Search for the biaxial strain in the (001) plane at which WSnO5 (Pmn2_1) reaches a target band gap

The target is a band gap of 0.610 eV for WSnO5 (Pmn2_1), with an accepted deviation of 0.020 eV. The required biaxial strain in the (001) plane is found from a series of PBE calculations in VASP 6.6.1. The available settings are limited to -3, -2, -1 and 0 %, and no runs are possible at other values.

The first run is made at 0 % and gives 0.912 eV. Because the first run was placed at the end of the available range and its value was too high, the search is restricted to the settings on one side. The next run uses -1 %, and 0.835 eV is obtained. The direction of the last step was correct, but its size was too small. A further step to -2 % gives 0.734 eV. The last two runs are joined by a straight line, which meets the target at roughly -3.2 %. A run at -3 %, the nearest available setting, yields 0.609 eV. With this result inside the tolerance, the search is complete after four runs.